Selecting a crystal by substitution energy from among indium-doped crystals

Which of the 11 indium-doped crystals has a substitution energy of 0.644 eV, to within 0.100 eV? The substitution energy is calculated for one candidate at a time with PBEsol in VASP.

For reference, the table below lists the change in volume per atom of every candidate, taken from earlier calculations.

```
candidate   crystal structure                                                               defect  change in volume (%)
Si3Ge2SnN8                 C2                                           In-doped, cell of 28 atoms                  4.55
Al4CuRu                  R-3m                                           In-doped, cell of 24 atoms                  1.54
CdSnSb2                   R3m                                           In-doped, cell of 28 atoms                  0.55
Ti3Ga                P6_3/mmc                                           In-doped, cell of 24 atoms                  1.90
MgZn2                P6_3/mmc                                           In-doped, cell of 36 atoms                  0.82
SnPb                     R-3m                                           In-doped, cell of 32 atoms                 −0.67
MgZn5O6                    Cm                                           In-doped, cell of 36 atoms                  2.37
Mo5SiB2                I4/mcm                                           In-doped, cell of 32 atoms                  2.23
Sc4GaN5                  R-3m                                           In-doped, cell of 40 atoms                  1.57
Ga2CdGeN4                 I-4  In-doped, +1.5% biaxial strain in the (001) plane, cell of 32 atoms                  0.71
VMn                 CsCl type                                           In-doped, cell of 32 atoms                  1.88
```

In earlier results for indium-doped crystals, crystals whose change in volume per atom is larger mostly have a substitution energy that is higher as well. This trend steers the search.

For the first candidate, In-doped Si3Ge2SnN8, the result is 4.662 eV. Too high. The next choice is In-doped MgZn2, whose change in volume per atom of 0.82 % is smaller, and it yields 0.687 eV. With this result inside the tolerance, the crystal sought has been found.